This section describes a search for the share of Zn replaced by Mg that brings the lattice parameter c of ZnSiN2 (Pna2_1) to 5.0156 Å, with a tolerance of 0.0020 Å. All runs use PET-MAD-S 1.6 in UPET 0.3.1. Only the settings 0, 25, 50, 75 and 100 % are available for runs.

The initial setting is 100 %, for which the calculation gives 4.9914 Å. With the first run made at a limit of the range and its value too low, settings on only one side are left for consideration. 75 % is selected next. The result is 5.0014 Å. The last two runs are joined by a straight line, which meets the target at roughly 40 %. A run at 50 %, the nearest available setting, yields 5.0095 Å. From a linear estimate based on the last two results, the target is expected near 31 %. The closest setting that can be used is 25 %, where 5.0162 Å is obtained. This result is accepted as within the tolerance, and the search is concluded.